The density of KLaSn2O6 (P4/mmm) depends on the strain along [001] under uniaxial stress, and PBEsol runs in VASP 6.6.1 are used to find where it reaches 6.264 g/cm³, within 0.009 g/cm³. Only the settings -3, -1.5, 0, +1.5 and +3 % are supported for runs.

The search starts at +3 %, where the result is 6.245 g/cm³. It is known that stretching a crystal usually lowers its density. As the value so far is too low, 0 % is the appropriate next setting. It yields 6.339 g/cm³. Between 0 % and +3 % the result crosses the target, so +1.5 % is tried next and gives 6.292 g/cm³. Between +1.5 % and +3 % the result passes the target of 6.264 g/cm³, but both values stay outside the tolerance and no further setting is available. The best result is 6.245 g/cm³, at +3 %. A straight line through the two results reaches the target at about +2.4 %.